# Shortest interatomic distance of Ru (hcp) as a function of uniaxial strain along z

Target: a shortest interatomic distance of 2.600 Å for Ru (hcp), within 0.003 Å. Variable: uniaxial strain along z. Method: LDA in the unnamed code. Runs can be made only at -3, -2.5, -1.5, -1, -0.5, 0, +1.5, +2 and +3 %. Settings in between cannot be run.

The first run is at 0 %. It gives 2.617 Å.

Because stretching a crystal usually moves its atoms apart and the current value is too high, the next setting to try is −1.5 %. This yields 2.591 Å.

Draw a straight line through the last two results. It meets the target at roughly −0.98 %. Next run: −1 %, giving 2.600 Å.

This lies within the tolerance. The search ends.